**Which strain along [001] under uniaxial stress gives In2Au (antifluorite) the required basal-plane Drude plasma energy**

PBEsol calculations in the unnamed plane-wave code locate the strain along [001] under uniaxial stress that gives In2Au (antifluorite) a basal-plane Drude plasma energy of 7.331 eV, within 0.004 eV. The available runs cover -1, -0.5, +0.5 and +1 % and no settings in between.

At -1 %, the first run yields 7.409 eV. The search opens at the extreme end of the range, and the result there is too high. That leaves settings on one side only. We run +0.5 % next and obtain 7.343 eV. From the last two runs, a linear estimate gives about +0.77 %. The closest setting is +1 %, and it gives 7.329 eV. That meets the target of 7.331 eV within the tolerance, and the search stops.